Selection of a crystal by band gap among crystals that contain tantalum

The task is to find which of 12 crystals that contain tantalum has a band gap of 4.8 eV, within 0.2 eV. The band gap is calculated for one candidate at a time with HSE06@PBE in GPAW 26.7.0. The input structures were relaxed with r2SCAN prior to this work. The following table lists the candidates with their mean atomic masses, which are known beforehand.

```
candidate	structure	mean atomic mass (u)
TaSn2BiO6	Amm2	72
Ta3NbN4O4	Cm	63
LuTaO4	P2/c	70
K2TaSbO6	P4/mmm	48
TaO2F	P4/mmm	58
Ta2Nb4O15	Cm	46
TaAgN2	R-3m	79
TaNbN2	Pc	75
NaLiTa2Se6	Amm2	87
TaRhO4	I4_1md	58
TaNbAl2O8	Pnc2	38
Y2TaNbO8	C2	48
```

The selection uses a trend from earlier results for crystals that contain tantalum: where the mean atomic mass is higher, the band gap is mostly smaller. The first candidate is K2TaSbO6. Its band gap comes out as 2.4 eV. Too low. Moving to a lower mean atomic mass, the next run is TaNbAl2O8 (mean atomic mass 38 u), with a result of 4.9 eV. With this result the target of 4.8 eV is met. This is the crystal sought.